Share of Ti replaced by In as a handle on the heat capacity at 300 K of TiN (rock salt)

Here's a search for the share of Ti replaced by In at which TiN (rock salt) has a heat capacity at 300 K of 20.44 J/(K·mol of atoms) (tolerance 0.20 J/(K·mol of atoms)). All runs are PBEsol, done in VASP. Only 0, 25, 50 and 100 % are available as settings for the runs, so intermediate values can't be checked directly.

The first setting tried is 0 %, which gives 18.61 J/(K·mol of atoms). That first value was too low, and because it came from the setting at the edge of the range, there's just one direction left to try. 25 % came next and gave 20.32 J/(K·mol of atoms). That's within the tolerance, so the search is done.